Target: a minimum direct gap of 4.079 eV, within 0.100 eV. Candidates: 10 crystals that contain lithium. Method: MS2 in VASP, one candidate per run.

From earlier calculations, the volume per atom is known for each candidate. The values are:

```json
[
  {"candidate": "LiO", "structure": "P4_2/mnm", "volume per atom (Å³)": 9.6},
  {"candidate": "Li2ZrN2", "structure": "P-3m1", "volume per atom (Å³)": 10.0},
  {"candidate": "Li2SnN2", "structure": "P-3m1", "volume per atom (Å³)": 9.9},
  {"candidate": "Li3P", "structure": "P6_3/mmc", "volume per atom (Å³)": 14.1},
  {"candidate": "BaLiSb", "structure": "P6_3/mmc", "volume per atom (Å³)": 31.5},
  {"candidate": "Li2TaAsO6", "structure": "P4/m", "volume per atom (Å³)": 10.2},
  {"candidate": "Li6MgCl8", "structure": "Fm-3m", "volume per atom (Å³)": 17.7},
  {"candidate": "Li2TaSbO6", "structure": "P4/m", "volume per atom (Å³)": 11.2},
  {"candidate": "BaLiBi", "structure": "P6_3/mmc", "volume per atom (Å³)": 32.9},
  {"candidate": "Li2TaNbO6", "structure": "I4mm", "volume per atom (Å³)": 12.6}
]
```

For crystals that contain lithium, earlier results link a larger volume per atom to a smaller minimum direct gap in most cases. Candidates are chosen with this in mind.

Run 1: Li2TaAsO6, with a minimum direct gap of 2.101 eV. This is too low, so the next candidate has a smaller volume per atom: LiO, with 9.6 Å³. It gives 4.123 eV. This crystal is the one sought, and the search stops after two runs.